### Searching silver-doped crystals for a chosen substitution energy

Using r2SCAN+rVV10 in the unnamed plane-wave code, we calculate the substitution energy of 10 silver-doped crystals one at a time until one reaches 2.79 eV, within 0.20 eV.

The table lists the distance to the site's neighbours of every candidate, taken from earlier calculations.

\begin{tabular}{lrrr}
\hline
candidate & crystal structure & defect & mean distance to neighbours (Å) \\
\hline
CuInS2 & I-42d & Ag-doped, cell of 32 atoms & 2.4855 \\
TiAlCu2 & Heusler & Ag-doped, cell of 32 atoms & 2.6664 \\
ZrS2 & CdI2 type & Ag-doped, cell of 27 atoms & 2.5664 \\
CoH2O2 & C2/m & Ag-doped, cell of 30 atoms & 2.4158 \\
MnNiHO3 & Cmc2\_1 & Ag-doped, cell of 24 atoms & 2.1238 \\
SnO & P4/nmm & Ag-doped, cell of 32 atoms & 2.4639 \\
LiNbO3 & R3c & Ag-doped, cell of 40 atoms & 2.4446 \\
Cu3Au & Cu3Au type & Ag-doped, cell of 32 atoms & 2.6978 \\
Zn2GaCuS4 & I-42m & Ag-doped, cell of 32 atoms & 2.4619 \\
Cu2ZnSnS4 & I-42m & Ag-doped, cell of 40 atoms & 2.4927 \\
\hline
\end{tabular}

For silver-doped crystals, earlier results link a larger distance to the site's neighbours to a lower substitution energy in most cases. We let this steer the search.

The first candidate is Ag-doped Cu2ZnSnS4. It gives 0.53 eV. Too low. A smaller distance to the site's neighbours should help, so we try Ag-doped CoH2O2 (2.4158 Å) and get 2.30 eV. That is too low, so we turn to a crystal with a smaller distance to the site's neighbours: Ag-doped MnNiHO3, with 2.1238 Å. It gives 5.18 eV. The three runs do not produce a match. We expect the wanted crystal to have a distance to the site's neighbours between 2.1238 Å and 2.4158 Å, based on the results so far and the guiding rule, yet no untried candidate falls between these values. The closest result remains 2.30 eV, for Ag-doped CoH2O2.